Progress on finding the biaxial strain in the (001) plane that gives BP (zinc blende) the wanted density

Using PBE in the unnamed plane-wave code, we searched for the biaxial strain in the (001) plane that brings the density of BP (zinc blende) to 2.883 g/cm³, with a tolerance of 0.005 g/cm³. The set of settings we were able to run comprises 0, +0.75, +1.5 and +2.25 % and nothing else.

The first run, at 0 %, gave 2.949 g/cm³.

The value obtained so far was too high, and since stretching a crystal usually lowers its density, the search moved to +1.5 %, which gave 2.881 g/cm³.

That is close enough to the target of 2.883 g/cm³, and no further runs were needed.